This section searches for the strain along [1-100] under uniaxial stress that brings the Fermi velocity of TiS2 (CdI2 type) to 3.64 ×10⁵ m/s, to within 0.03 ×10⁵ m/s, using PBE+D3(BJ) calculations in VASP. For this question the available settings are -2.4, -1.2, 0, +1.2 and +2.4 %. No other values can be computed.

At 0 %, the first run yields 3.33 ×10⁵ m/s.

The value is too low, but one run alone does not show the direction. A run at +1.2 % follows and gives 3.20 ×10⁵ m/s.

A linear estimate from the last two results places the target near −2.9 %, so the next run is at −2.4 %, the closest setting. It gives 3.63 ×10⁵ m/s.

This is within the tolerance of the target, so the search ends after three runs.